The task is to set the share of Ga replaced by Al so that the mean nearest-neighbour distance of Ga5Sb4As (Cm) is 2.586 Å, give or take 0.001 Å. We use r2SCAN calculations in VASP. Only the following settings are possible for the runs: 0, 20, 60, 80 and 100 %.

The first run is at 0 %. It gives 2.579 Å.

The search started at one end of the range, and the result was too low. That leaves only the settings on one side. I chose 60 % for the next run. The result was 2.586 Å.

This is within the tolerance, and the search is finished.